This study identifies, by calculation, the biaxial strain in the (0001) plane required for the isotopically pure lattice thermal conductivity at 300 K of CdSe (wurtzite) to equal 8.2 W/(m K) within 0.1 W/(m K). All runs use PET-OMat-S as implemented in UPET 0.3.1. The settings considered here are limited to -3, -2, -1 and 0 %.

Starting at 0 %, we obtain 8.7 W/(m K). The starting setting lay at the end of the available range and produced a value that was too high. Only settings on one side are thus admissible, and -2 %, tested next, gives 7.8 W/(m K). The last two runs, joined by a straight line, indicate a setting of about -1.1 %. The nearest available choice is -1 %, returning 8.4 W/(m K). Neither of the neighbouring settings -2 % and -1 % reproduces 8.2 W/(m K) within the tolerance, although their results lie on either side of it. The closest value, 8.4 W/(m K), is that of -1 %. A linear estimate between the two places the target at about -1.3 %.

The runs are tabulated below in the order in which they were made.

| strain (%) | lattice thermal conductivity at 300 K, single isotopes (W/(m K)) |
|---|---|
| 0 | 8.7 |
| -2 | 7.8 |
| -1 | 8.4 |